This memo describes a search for the pressure at which AlB7N8 (P-6m2) has a minimum direct gap of 3.94 eV, with a tolerance of 0.02 eV. The calculations use HSE06@PBE in GPAW 26.7.0. The calculations were performed on structures that had been relaxed beforehand with r2SCAN+D3(BJ). Calculations are available only at the following settings: 0, 1, 2 and 3 GPa.

The search begins at 0 GPa, which gives 4.21 eV.

With the first run at the limit of the range giving too high a value, the remaining settings all lie on one side of it. Of these, 2 GPa is taken next. The result is 3.94 eV.

The result agrees with the target of 3.94 eV within the tolerance, so no further runs are needed.